### Search for a specified effective hole mass in crystals of space group Imm2 that contain tin

Which of 8 crystals of space group Imm2 that contain tin has an effective hole mass of 0.281 mₑ, within 0.050 mₑ? We answer this by calculating the effective hole mass of one candidate after another with mBJ in VASP 6.6.1. The geometries entering these calculations had been relaxed with PBEsol.

Earlier calculations give the band gap for every candidate, as listed in the following table.

| candidate | band gap (eV) |
|---|---|
| TiSnPb2O6 | 2.97 |
| Si3SnO8 | 4.85 |
| Si2GeSn3N8 | 1.91 |
| Si2SnPbO8 | 2.47 |
| Zn2CdSnO4 | 1.88 |
| HfSi2SnO8 | 4.66 |
| Mg2CdSnO4 | 1.98 |
| Si9Sn | 0.72 |

Earlier results for crystals of space group Imm2 that contain tin link a larger band gap to a larger effective hole mass in most cases, and the candidates are chosen accordingly.

For Si2SnPbO8, the first candidate, the effective hole mass comes out as 1.837 mₑ.

The value is too high. We therefore turn to Si9Sn, whose band gap is smaller at 0.72 eV, and obtain 0.315 mₑ.

This crystal meets the target, and no further candidates are examined.